Calculations with PET-OMat-S in UPET 0.3.1 are made one candidate at a time to find which of 10 crystals of space group P4/mmm has a longitudinal speed of sound of 4.536 km/s, within 0.070 km/s.

Values of volume per atom for all candidates are available from previous calculations:

| candidate | volume per atom (Å³) |
|---|---|
| V2FeRu | 12.814 |
| TaVIr2 | 14.982 |
| Ag2PtIr | 16.291 |
| Nb5Cr4W | 15.417 |
| Hf2NiRu | 16.558 |
| Ba2TaRuO6 | 13.771 |
| Mn5Ni2Pt3 | 13.902 |
| TaIr | 16.134 |
| NiPt | 13.316 |
| NbRu6Mo | 14.560 |

In earlier results for crystals of space group P4/mmm, the longitudinal speed of sound is mostly lower when the volume per atom is larger. This relation is used to select the next candidate.

First, Ba2TaRuO6 is calculated. Its longitudinal speed of sound is 5.910 km/s.

Too high. Moving to a larger volume per atom, the next candidate is TaIr (16.134 Å³), with a result of 4.529 km/s.

At 4.529 km/s, the result for TaIr meets the target. In total, two runs were made.